### Finding the strain along [100] under uniaxial stress that gives Al3P2N (C222) a set mean nearest-neighbour distance

At which strain along [100] under uniaxial stress would the mean nearest-neighbour distance of Al3P2N (C222) come to 2.0945 Å, within 0.0004 Å? We answered this with PBEsol runs in VASP 6.6.1. The search was limited to the settings for which runs were possible, namely -2, -1, 0, +1 and +2 %.

At -2 %, the first result was 2.0901 Å. Because stretching a crystal usually moves its atoms apart, and the value so far was too low, we moved to -1 %. It gave 2.0920 Å. A straight line through the last two runs reached the target at about +0.3 %. The nearest available setting was 0 %, which gave 2.0942 Å. The value was within the tolerance, which ended the search.

The runs described above are summarised below in chronological order.

```
strain (%),mean nearest-neighbour distance (Å)
-2,2.0901
-1,2.0920
0,2.0942
```